**MgSnN2 (R3m): density against strain along [0001] under uniaxial stress**

Search for the strain along [0001] under uniaxial stress that brings the density of MgSnN2 (R3m) to 4.87 g/cm³, within 0.01 g/cm³, using PBE calculations in VASP. Calculations are limited to the settings 0, +1, +2 and +3 %.

At +2 % the result is 4.84 g/cm³. +1 % next, because the value is too low and stretching a crystal usually lowers its density. Result: 4.87 g/cm³. This is close enough to 4.87 g/cm³, so the search ends here, after two runs.